This workflow searches 11 crystals with the rock-salt structure for a density of 1.99 g/cm³, accepting results within 0.40 g/cm³. Each candidate is calculated in turn with revPBE in GPAW.

The table below gives the known mean atomic mass of every candidate.

| candidate | mean atomic mass (u) |
|---|---|
| KBr | 59.50 |
| FeO | 35.92 |
| HfN | 96.25 |
| SnTe | 123.16 |
| InPd | 110.62 |
| AlN | 20.49 |
| PbS | 119.63 |
| CoO | 37.47 |
| ZrS | 61.64 |
| AlCl | 31.22 |
| NbW | 138.37 |

The choice of candidate is guided by earlier results for crystals with the rock-salt structure: in these, the mean atomic mass and density mostly rise together, so a higher mean atomic mass points to a higher density.

The calculation for CoO, the first candidate, yields a density of 6.31 g/cm³. As the value exceeds the target, a crystal with a lower mean atomic mass is chosen next. This is AlCl, at 31.22 u, and the result is 1.75 g/cm³. This is the crystal the search was looking for, so it ends here.